# Finding the strain along [111] under uniaxial stress that gives BN (zinc blende) the wanted density

The question addressed here is at which strain along [111] under uniaxial stress the density of BN (zinc blende) reaches 3.53 g/cm³, within 0.01 g/cm³, and calculations with CP2K at the LDA level are used to answer it. It should be kept in mind that the available settings are limited to -3, -1.5, 0, +1.5 and +3 %.

The search begins at −1.5 %, where the result is 3.63 g/cm³. The result so far was too high, and since stretching a crystal usually lowers its density, the next run used +1.5 %, which gave 3.54 g/cm³. The result is therefore close enough to the target, and the search concluded after two runs.